### Screening crystals of space group R3m that contain phosphorus by transverse speed of sound

Using PET-OMat-S+D3(BJ) in UPET, we calculate the transverse speed of sound of candidates from a set of 9 crystals of space group R3m that contain phosphorus, one at a time, until one lies within 0.040 km/s of 3.071 km/s.

The following table gives the known mean atomic mass for each candidate.

```
candidate  mean atomic mass (u)
Al2AsP                     40.0
Al4As3P                    45.5
In4As3P                    89.4
Ga2AsP                     61.3
InBAsP                     57.9
GaAlP2                     39.7
AlGa4P5                    46.1
Al2Ga2BP5                  35.9
Al2PN                      24.7
```

For crystals of space group R3m that contain phosphorus, earlier results suggest that the mean atomic mass and the transverse speed of sound move in opposite directions: a higher mean atomic mass mostly means a lower transverse speed of sound. The choice of candidate follows this rule.

1. First we calculate In4As3P and get 2.232 km/s.
2. That is too low, so we move to a crystal with a lower mean atomic mass: Ga2AsP, at 61.3 u. It gives 3.054 km/s.

Its value is close enough to 3.071 km/s, which makes it the crystal we wanted. The search took two runs.